At what share of Sr replaced by Pb does the band gap of SrSe (rock salt) reach 3.110 eV, within 0.400 eV? To be settled by GLLB-SC calculations in GPAW. The crystal structures used here come from relaxations done with PBEsol. Possible settings for the runs: 0, 25, 50, 75 and 100 % only.

First run at 0 %: 4.291 eV. An end setting was used first and its value is too high. Only one side is left to search, and 25 % comes next, with 2.203 eV. The target of 3.110 eV lies between the results of the neighbouring settings 0 % and 25 %. Both fall outside tolerance, so the search stops here. 25 % is the nearer, at 2.203 eV. A straight line between them meets the target at roughly 14 %.